Using rigid-ion Morse in LAMMPS 22 Jul 2025, we searched for the pressure giving a volume per atom of 8.542 Å³ for Mg3Zn2O5 (I4/mmm), to within 0.040 Å³. Only the settings 0, 5, 10 and 20 GPa were accessible to the calculations.

At 0 GPa, the first result was 9.338 Å³. 5 GPa came next and gave 9.094 Å³. It was chosen because the value had been too high and pressure lowers the volume per atom.

Following a straight line through the previous two runs to about 16.3 GPa, we ran at the nearest setting, 20 GPa, and obtained 8.535 Å³. It was within the tolerance, so the search stopped there.

For reference, the table gives every run in the order it was made.

```
pressure (GPa)	volume per atom (Å³)
0	9.338
5	9.094
20	8.535
```